Which of 15 crystals of space group I4/mmm that contain fluorine has a mean nearest-neighbour distance of 2.119 Å within 0.010 Å? To answer this, the mean nearest-neighbour distance was calculated candidate by candidate using PET-OMat-S in UPET. The following table lists the known mean atomic mass of each candidate.

| candidate | mean atomic mass (u) |
|---|---|
| K2MgCrF6 | 27 |
| ZnIn2F4 | 53 |
| Li3Co4O4F3 | 27 |
| Na2MnF4 | 25 |
| In2NiF4 | 52 |
| Rb3TiF6 | 42 |
| K2NiF4 | 30 |
| In2CoF4 | 52 |
| Sr2Ti2Sb2OF2 | 63 |
| K2CuF4 | 31 |
| Sr2Fe2S2OF2 | 45 |
| Cu5Br4F | 66 |
| K2MnF4 | 30 |
| Rb3CoF6 | 43 |
| K2PdF4 | 37 |

Among crystals of space group I4/mmm that contain fluorine, a higher mean atomic mass has mostly gone with a larger mean nearest-neighbour distance in earlier results, and the selection was made accordingly.

Starting with Rb3TiF6, the mean nearest-neighbour distance comes out as 2.215 Å.

This is above the target, so a crystal with a lower mean atomic mass was chosen next: K2NiF4, whose mean atomic mass is 30 u. It gives 2.210 Å.

The result is too high. The next candidate, Na2MnF4, has a lower mean atomic mass (25 u) and gives 2.116 Å.

This crystal meets the criterion, and the search stops here.